# Search among crystals that contain copper for a given minimum direct gap

Which of these 11 crystals that contain copper reaches a minimum direct gap of 1.9 eV within 0.1 eV? Running them in turn with PBE in FLEUR MaX-R8.1. Mean atomic mass is already known for every candidate. Listed below.

| candidate | structure | mean atomic mass (u) |
|---|---|---|
| Li5CuSO2 | P4/mmm | 18.0 |
| Zr2CuSbO6 | P4/mmm | 46.4 |
| CuAg3Cl4 | P-43m | 66.1 |
| AlCuO2 | R-3m | 30.6 |
| ScAlCu2O4 | C2/m | 32.9 |
| NbCuO3 | R-3c | 40.9 |
| CuBr | zinc blende | 71.7 |
| KZrCuS3 | Cmcm | 48.3 |
| ScGaCu2O4 | P-3m1 | 38.2 |
| AlInCu2O4 | P2/m | 41.6 |
| CuCl | zinc blende | 49.5 |

For crystals that contain copper, a higher mean atomic mass mostly goes with a smaller minimum direct gap. That is from earlier results. We use it to pick the next candidate. First candidate: AlCuO2. Minimum direct gap: 2.6 eV. Too high. Next comes AlInCu2O4, whose mean atomic mass is higher at 41.6 u. Its result is 1.0 eV. Linear estimate for mean atomic mass: 35.4 u. ScAlCu2O4 is closest among those left, with 32.9 u. Value 1.9 eV. This crystal is the one we wanted. Search done after three runs.